**Finding a crystal with the wanted ionisation energy among films that contain lanthanum**

Goal: find which of 11 films that contain lanthanum comes to an ionisation energy of 4.02 eV, within 0.10 eV. I ran r2SCAN in the unnamed plane-wave code, one candidate after another. The band gap of each candidate is already known from earlier calculations, and I list it in the table below.

| candidate | crystal structure | film | band gap (eV) |
|---|---|---|---|
| LaSbO4(010) | Pbcn | 6.5 Å | 3.5 |
| LaSi(010) | Pnma | 4.0 Å | 0.4 |
| LaNiBi(110) | half-Heusler | 4.7 Å | 0.7 |
| LaBiTe2O(110) | P4/nmm | 8.5 Å | 0.6 |
| LaBC(100) | I4mm | 9.9 Å | 0.7 |
| LaAs2(001) | P2_1/c | 20.3 Å | 0.4 |
| LaInCu2O4(010) | C2/m | 3.6 Å | 2.0 |
| LaHS(100) | P4/nmm | 12.2 Å | 1.1 |
| KLaHf2O6(100) | I-42m | 5.7 Å | 4.2 |
| LaClO(100) | P4/nmm | 4.1 Å | 5.2 |
| La2MgMnO6(11-20) | R-3 | 5.5 Å | 1.6 |

I chose the next candidate using a trend from earlier results for films that contain lanthanum: where the band gap is larger, the ionisation energy is mostly higher as well.

1. For LaSi(010), the first one I calculated, the ionisation energy is 2.62 eV.
2. Too low. I moved to LaInCu2O4(010), whose band gap is larger at 2.0 eV, and got 4.95 eV.
3. The linear estimate from the last two points gives a band gap of about 1.4 eV. Of the remaining crystals, La2MgMnO6(11-20) comes closest at 1.6 eV, with 5.85 eV.
4. For La2MgMnO6(11-20) the value went the wrong way despite its band gap. The rule of thumb does not hold every time, and I carried on. Since the result is above the target, I picked LaNiBi(110), with a smaller band gap of 0.7 eV. Its result is 3.28 eV.
5. Linear estimate: band gap of about 1.0 eV. Nearest candidate left: LaHS(100) (1.1 eV), result 4.01 eV.

That is close enough to 4.02 eV, so the search ends with this crystal.